### Search for the biaxial strain in the (001) plane at which Ca2In (Pnma) reaches a given volume per atom

For Ca2In (Pnma), the biaxial strain in the (001) plane is varied until the volume per atom comes to 30.0 Å³ within 0.1 Å³. Runs use UPET with PET-OMAD-S. Only the settings -2, -1, 0, +1 and +2 % are available for runs.

The first run, at 0 %, gives 30.7 Å³.

So far the value is too high. Given that stretching a crystal usually gives it more volume, −2 % is run next and produces 29.8 Å³.

The target lies between the results at −2 % and 0 %, so the next run is at −1 %, between them. It gives 30.3 Å³.

No setting meets the tolerance. −2 % and −1 % are neighbours whose results bracket 30.0 Å³, and the closer of the two is −2 % at 29.8 Å³. Linear interpolation places the target near −1.6 %.